### Locating the biaxial strain in the (001) plane at which K4Li2AsP (Amm2) reaches the wanted in-plane stress

Goal: find the biaxial strain in the (001) plane at which the in-plane stress of K4Li2AsP (Amm2) reaches 0.5 GPa, within 0.1 GPa. We run optB88-vdW calculations in SIESTA 5.4.2. The only settings we can calculate are -3, -1.5, +1.5 and +3 %.

First run at −1.5 %: −0.6 GPa. So far the value is too low, and more stretching needs more tensile stress. This points to +3 % as the next setting. It gives 1.0 GPa.

A straight line through the last two runs reaches the target at about +1.6 %. The nearest available setting is +1.5 %, and it gives 0.5 GPa. That is within the tolerance. The search takes three runs in total.